This section searches 13 crystals that contain magnesium for a minimum direct gap of 3.7 eV within 0.1 eV, calculating one candidate after another with HSE06 in VASP 6.6.1. Crystal structures were relaxed beforehand with r2SCAN. The following table gives the known mean atomic mass of all candidates.

```
candidate       structure  mean atomic mass (u)
LiMgN        half-Heusler                 15.08
MgCr2O4          I4_1/amd                 27.47
Mg2Si        antifluorite                 25.56
MgCd3O4              Cmmm                 53.19
MgCu2SnS4             I-4                 49.79
Mg2PbS3             P-3m1                 58.66
MgTa2O6              Cmmm                 53.58
MgTiO3               P4mm                 24.03
MgZn3Te2Se2          P3m1                 79.20
MgCd3O4              Amm2                 53.19
MgSb2O6          P4_2/mnm                 40.42
MgCd2Te3             Imm2                105.32
BaMgC4               Cmmm                 34.95
```

The choice is guided by earlier results for crystals that contain magnesium, in which a higher mean atomic mass was mostly accompanied by a smaller minimum direct gap. Calculation begins with MgSb2O6, which gives 3.1 eV. The result falls short of the target. The next candidate has a lower mean atomic mass: Mg2Si (25.56 u), giving 2.6 eV. Deviation: the result for Mg2Si lies further from the target, although its mean atomic mass suggested otherwise. The mean atomic mass is not decisive by itself. The search is continued. Since the value lies below the target, LiMgN is chosen for its lower mean atomic mass of 15.08 u. It yields 3.7 eV. The tolerance is met, and this crystal is the one looked for. The search took three runs.